Using VASP 6.6.1 with PBE+D3, we search for the strain along [11-20] under uniaxial stress that gives SnSeS (P3m1) a volume per atom of 25.29 Å³, accepting any result within 0.02 Å³ of this value. Within the present set of calculations, the setting can take only the values 0, +1.2, +2.4 and +3.6 %, and values in between are not accessible.

The first run, at 0 %, gives 24.98 Å³. As the current result is too low and stretching a crystal usually gives it more volume, the search continues on the side this indicates, with +1.2 %. That run gives 25.10 Å³. A straight line through the last two runs reaches the target at about +3.1 %. The nearest available setting is +3.6 %, and there the calculation gives 25.30 Å³. That is close enough to the target, so the search stops at this point, having taken three runs.